Task: find the share of Sn replaced by Hf at which the mean nearest-neighbour distance of SiGeSn2O8 (C2) reaches 1.7281 Å, within 0.0010 Å. Each trial is a PBEsol calculation in VASP. You may choose from 0, 25, 50, 75 and 100 %, and no other settings are possible.

At 100 %, the first run gives 1.7222 Å. Since the starting setting was an extreme one and its result came out too low, the search can only move in one direction. Trying 50 % gives 1.7302 Å.

The target lies between the results at 50 % and 100 %, so the next run is at 75 %, between the two. It gives 1.7248 Å. No setting meets the tolerance. The target of 1.7281 Å lies between the results for 50 % and 75 %, two neighbouring settings, but neither is close enough. The closer one is 50 %, with 1.7302 Å. A straight line between the two results reaches 1.7281 Å at about 60 %.